# On the biaxial strain in the (0001) plane needed for a given mean nearest-neighbour distance in NaNbO3 (R-3)

For NaNbO3 (R-3), the aim is a mean nearest-neighbour distance of 2.0011 Å, within 0.0020 Å, and the biaxial strain in the (0001) plane needed for it is sought through calculations with SevenNet-l3i5 in SevenNet 0.13.0. Runs could be performed at -2, -1, 0, +1 and +2 % and at no other settings.

Starting at +1 %, the value obtained is 2.0242 Å. The value so far was too high. Since stretching a crystal usually moves its atoms apart, the next run moved to −1 %, which gave 2.0084 Å. By a linear estimate from the last two runs, the target lies at about −1.9 %. At −2 %, the nearest setting available, the value is 2.0005 Å. The result falls within the tolerance, which concluded the search.